Using PBE in VASP 6.6.1, candidates from 9 crystals of space group C2/m are calculated in turn to find a minimum direct gap of 0.8 eV, within 0.1 eV.

Each candidate and its mean nearest-neighbour distance, computed earlier:

| candidate | mean nearest-neighbour distance (Å) |
|---|---|
| LaScCu2O4 | 1.938 |
| RbAuBr3 | 2.685 |
| Li2AgF3 | 2.069 |
| Ca2SnPbO6 | 2.150 |
| ScAl2Ga2N5 | 2.060 |
| YSc2Al3N6 | 2.070 |
| Sc4GaN5 | 2.220 |
| Li2Al3CuO6 | 1.909 |
| ZnAg2SnO4 | 2.096 |

The choice follows earlier results for crystals of space group C2/m: those with a larger mean nearest-neighbour distance mostly have a smaller minimum direct gap.

Starting with LaScCu2O4: 2.4 eV. That is too high, so the next candidate should have a larger mean nearest-neighbour distance: Sc4GaN5, with 2.220 Å, which gives 1.3 eV. Since the value is too high, RbAuBr3 is tried next for its larger mean nearest-neighbour distance of 2.685 Å. It gives 0.8 eV. Close enough to 0.8 eV, so this crystal is the one looked for.